Matching a wanted mean nearest-neighbour distance in YbZnS2 (R-3m) by changing the pressure

The task is to find the pressure at which YbZnS2 (R-3m) has a mean nearest-neighbour distance of 2.63 Å, within 0.01 Å. I use PBE calculations in VASP for it. Keep in mind that the setup allows 0, 2, 4, 6 and 8 GPa and nothing else.

The first result, at 0 GPa, is 2.65 Å.
At this point the result is too high, and pressure usually brings the atoms closer together. That points to 4 GPa, and the run there gives 2.60 Å.
The linear estimate from the last two runs puts the target at about 1.6 GPa. At 2 GPa, the closest setting I can use, the value is 2.63 Å.
This lies within the tolerance, so I stop the search.